### Computational search for a given transverse speed of sound in crystals of space group P4/mmm

PET-OMat-S calculations in UPET are used to identify, among 14 crystals of space group P4/mmm, a crystal whose transverse speed of sound equals 1.8 km/s within 0.1 km/s. One candidate is calculated at a time. Values of the volume per atom from earlier calculations are given below for all candidates.

\begin{tabular}{lr}
\hline
candidate & volume per atom (Å³) \\
\hline
Fe2Co5Ni & 11.1 \\
NiAg2Ru & 15.0 \\
TiTaAl2 & 16.5 \\
Cr2Cu2C & 11.7 \\
TiTaC2 & 10.7 \\
NiAgRu2 & 13.9 \\
KPd2As2 & 20.6 \\
Fe5Ni3Pt2 & 12.2 \\
Pd4SiGe & 16.3 \\
Mg3BN3 & 10.9 \\
Zr3HfN4 & 12.0 \\
Sn4Te3Se & 31.7 \\
Al2CuPt & 14.1 \\
Al3Cu2Ru & 13.4 \\
\hline
\end{tabular}

Candidates are selected on the basis that, for crystals of space group P4/mmm, earlier results mostly link a larger volume per atom with a lower transverse speed of sound.

1. TiTaAl2 is calculated first and gives 3.1 km/s.
2. Since this result is too high, a crystal with a larger volume per atom is selected next: KPd2As2, with 20.6 Å³, which gives 2.1 km/s.
3. The value exceeds the target, so a candidate with a larger volume per atom is chosen. For Sn4Te3Se (31.7 Å³), 1.8 km/s is obtained.

The target of 1.8 km/s is thus met by this crystal, and no further candidates were examined.